We want to find, among 11 crystals that contain molybdenum, one whose transverse speed of sound is 1.8 km/s to within 0.1 km/s. Each candidate is calculated in turn with PBE in the unnamed plane-wave code.

The table below lists the mean nearest-neighbour distance of each candidate, taken from earlier calculations.

| candidate | mean nearest-neighbour distance (Å) |
|---|---|
| TiMo (Cmmm) | 2.6763 |
| TiCo2Mo (Heusler) | 2.5976 |
| W3MoO12 (Im-3m) | 1.9109 |
| MoPb2 (P6_222) | 2.9907 |
| K2IrMoO6 (P4/mmm) | 2.1090 |
| CsInWMoO8 (P3m1) | 1.9397 |
| Cs2MoCl6 (Fm-3m) | 2.7023 |
| WMo (CsCl type) | 2.7468 |
| Mo3Ge (Pm-3n) | 2.5517 |
| Mo2P3F3 (Cmmm) | 2.1475 |
| HfMoCN (P-3m1) | 2.2409 |

Earlier results for crystals that contain molybdenum show that those with a larger mean nearest-neighbour distance mostly have a lower transverse speed of sound. This guides the choice of the next candidate.

Starting with HfMoCN, we obtain 3.6 km/s.

This is too high, so we turn to a crystal with a larger mean nearest-neighbour distance: MoPb2, with 2.9907 Å. It gives 1.7 km/s.

The result agrees with 1.8 km/s within the tolerance, so this is the crystal that was sought.